Finding a crystal with a given bulk modulus among crystals of space group Fm-3m

The question was which of 12 crystals of space group Fm-3m came to a bulk modulus of 98.3 GPa, within 7.0 GPa. Candidates were calculated one after the other with PET-OMAD-S in UPET. Earlier calculations had given the mean nearest-neighbour distance for every candidate. These values are listed below.

```
candidate	mean nearest-neighbour distance (Å)
Sr6TiO8	2.27
V3W	2.61
SrLi3	3.36
Ba2ZnTeO6	2.19
Na3Sb	3.23
Nb3W	2.81
K3Sb	3.63
Li3Sb	2.81
Sr6SnPbO2	2.76
Li3Ge	2.67
Li3Zn	2.74
Li3Ag	2.76
```

The next candidate was chosen using earlier results for crystals of space group Fm-3m, in which a larger mean nearest-neighbour distance mostly came with a lower bulk modulus. A first calculation on Li3Ge gave a bulk modulus of 33.5 GPa. Too low, so a crystal with a smaller mean nearest-neighbour distance was taken next: Sr6TiO8 (mean nearest-neighbour distance 2.27 Å). It gave 95.8 GPa. The search ended with Sr6TiO8, whose result of 95.8 GPa met the target. Total: two runs.